### The biaxial strain in the (001) plane at which PtSn4 (Ccce) attains a chosen mean nearest-neighbour distance

For PtSn4 (Ccce), we searched for the biaxial strain in the (001) plane that brings the mean nearest-neighbour distance to 2.7842 Å, allowing a deviation of 0.0020 Å, using PET-MAD-S 1.6 as implemented in UPET 0.3.1. Runs are available at -3.6, -2.4, -1.2 and 0 % and at no other settings.

Our first calculation was done at 0 %. It yields 2.7985 Å. The value so far is too high. Since stretching a crystal usually moves its atoms apart, the next run moved to -1.2 %, which gave 2.7850 Å. This is close enough to 2.7842 Å to satisfy the tolerance, and the search stops at this point.